Adjusting the thickness of a hydrogen-capped film with (11-20) faces to set the band gap of Si (P6_3/mmc)

In this section, the thickness of a hydrogen-capped film with (11-20) faces was sought at which the band gap of Si (P6_3/mmc) reached 2.453 eV to within 0.100 eV. The runs were made with PBE0@PBE in GPAW. Before these calculations, the structures had been relaxed with a different method, PBEsol. No settings other than 3.8, 7.7, 11.5 and 15.3 Å could be used for the runs.

The value obtained in the first run, at 15.3 Å, was 2.106 eV.

A value that was too low came from the first run, which had used the outermost setting. This left settings on a single side, and the run with 11.5 Å that came next gave 2.400 eV. This result met the target of 2.453 eV within the tolerance, which ended the search after two runs.